## Progress on a search of films that contain silver by electron affinity

Which of the 12 films that contain silver reaches an electron affinity of 3.8 eV, within 0.1 eV? We answer this by calculating candidates one at a time with HSE06@PBE in GPAW. We did not relax the structures with the same method. They had been relaxed with PBEsol before these calculations.

For each candidate, the band gap is known from previous calculations, as listed below.

| candidate | crystal structure | film | band gap (eV) |
|---|---|---|---|
| Na3Ag2I5(110) | – | 11 Å, Ag at the surface | 2.82 |
| AgAsO2(001) | C2 | 6.3 Å | 3.53 |
| GaAgTeSe(010) | Cc | 12.9 Å | 1.87 |
| AgPS3(010) | C2/m | 13.5 Å | 2.60 |
| NaAgBrCl(11-20) | R3m | 6.1 Å | 3.87 |
| InAgGe2O6(11-20) | R-3 | 5.2 Å | 2.49 |
| AlAgO2(11-20) | R-3m | 4.3 Å | 2.82 |
| LiAgCl2(110) | P4/mmm | 8.0 Å | 2.86 |
| Na2In3AgS6(010) | C2/m | 17.0 Å | 2.16 |
| Cs2InAgF6(110) | Fm-3m | 9.6 Å | 4.22 |
| AlInAg2Se4(100) | I-4 | 9.0 Å | 1.48 |
| AlAgSe2(110) | I-42d | 4.2 Å | 3.50 |

Within films that contain silver, earlier results link a larger band gap to a smaller electron affinity in most cases. This relation shapes the choice of candidates.

A first run for Na2In3AgS6(010) yields 3.4 eV. That is too low, so the next candidate should have a smaller band gap. We chose AlInAg2Se4(100), whose band gap is 1.48 eV, and it gives 4.9 eV. Drawing a straight line through the last two results, we expect the target at a band gap of roughly 1.98 eV. GaAgTeSe(010), with 1.87 eV, is the nearest remaining candidate and gives 4.0 eV. After three runs, we stop here without a suitable crystal. To meet the target of 3.8 eV, the band gap should lie between 1.87 eV and 2.16 eV, as both our results and the search rule indicate. No remaining candidate has band gap in that interval. The closest we came was GaAgTeSe(010), with 4.0 eV.